The aim here is to find the biaxial strain in the (010) plane at which the minimum direct gap of SnSiO4 (Cmmm) reaches 3.81 eV, within 0.06 eV. Calculations with G0W0@PBE in VASP provide the answer. The crystal structures used here had previously been brought to equilibrium with PBEsol. Runs are available at -1.2, 0, +1.2 and +2.4 % and at no other settings.

At 0 %, the opening run comes out at 4.19 eV. That is too high, but a single run does not reveal which way to go, so a second run follows at −1.2 %. It gives 4.58 eV. Fitting a straight line to the last two points puts the target near +1.2 %. At +1.2 %, the nearest setting available, the result is 3.80 eV. The result sits close enough to the target to count as a hit, and the search finishes after three runs.